Tuning the minimum direct gap of SnSiO4 (I4_1md) through the strain along [001] under uniaxial stress

The aim of this part of the work was to locate the strain along [001] under uniaxial stress for which the minimum direct gap of SnSiO4 (I4_1md) equals 3.70 eV within a tolerance of 0.01 eV. The calculations were carried out with mBJ in VASP 6.6.1. Prior to these calculations, the crystal structures were relaxed with PBE. Since runs are possible only at -0.5, 0, +0.5 and +1 %, the answer is restricted to these values.

At 0 %, the initial run gives 3.83 eV. With the value above the target and only one run available, we probed the dependence with a calculation at +1 %, which gives 3.70 eV. The result is thus within the tolerance, and the search concluded after two runs in total.